The question was which of 13 crystals of 5 elements reaches a band gap of 1.04 eV within 0.10 eV, and we answered it by calculating one candidate at a time with PBE in Quantum ESPRESSO.

The formation energy of every candidate is available from earlier calculations and is collected here.

```
candidate              formation energy (eV/atom)
BaCaZrTiO6 (F-43m)                        -3.1181
Ba4Zn2Bi2AsP (Cm)                         -0.8311
AlGaIn2As3P (R3m)                         -0.3062
BaSr3Sc2Nb2O12 (P4mm)                     -3.0689
BaSrZn2N2F2 (P4mm)                        -1.4845
Na2Ca6BiSbO12 (R-3)                       -2.2341
LiLaHf3PbO9 (P3m1)                        -2.9857
BaSr2Ti2SnO9 (P3m1)                       -2.7816
ZrHfTiCN2 (Amm2)                          -1.4627
AlGa3In4PN7 (Pm)                          -0.2151
Al2GaInCu4O8 (P2/m)                       -1.5772
MgTiAlInN4 (P3m1)                         -0.6992
Ti2Tl2AsPSe10 (Cm)                        -0.5380
```

For crystals of 5 elements, earlier results show a smaller band gap mostly where the formation energy is higher, so this trend guides the search. The search began with Na2Ca6BiSbO12, with a result of 2.05 eV. The value is above the target, and the next candidate therefore has a higher formation energy. For ZrHfTiCN2, with -1.4627 eV/atom, the result is 0.00 eV. The last two results, taken on a straight line, call for a formation energy near -1.8540 eV/atom, and the best match remaining, Al2GaInCu4O8 with -1.5772 eV/atom, gives 1.10 eV. That is close enough to the target, 1.04 eV, and the search ends with this crystal after three runs.